Calculations with PET-OMat-S in UPET 0.3.1 are used to determine the biaxial strain in the (001) plane at which the density of ZrHf2TiN4 (P2/m) equals 10.09 g/cm³, within 0.01 g/cm³. Runs can be performed at -1.5, -1, -0.5 and 0 %, and at no other setting.

Starting at −1 %, the calculation returns 10.21 g/cm³.

It is known that stretching a crystal usually lowers its density. As the value was too high, the search moved to 0 %, and the result was 10.09 g/cm³.

This lies within the tolerance of the target value, and the search ends here.